Target: Drude plasma energy of Au (fcc) equal to 9.18 eV, tolerance 0.02 eV. Variable: pressure. Method: PBEsol. Program: VASP. Runs are available only at the following settings: 0, 4, 8, 12 and 16 GPa.

The first run is made at 0 GPa and gives 8.94 eV. Run 1 was made at an extreme setting, and its result was too low. The search therefore continues on one side only, with 4 GPa. Result: 9.03 eV. Assuming a linear dependence between the last two runs gives 10.7 GPa. The closest setting available, 12 GPa, yields 9.19 eV. The search is terminated: the tolerance is satisfied after three runs.

Summary of all runs, in the order carried out:

| pressure (GPa) | Drude plasma energy (eV) |
|---|---|
| 0 | 8.94 |
| 4 | 9.03 |
| 12 | 9.19 |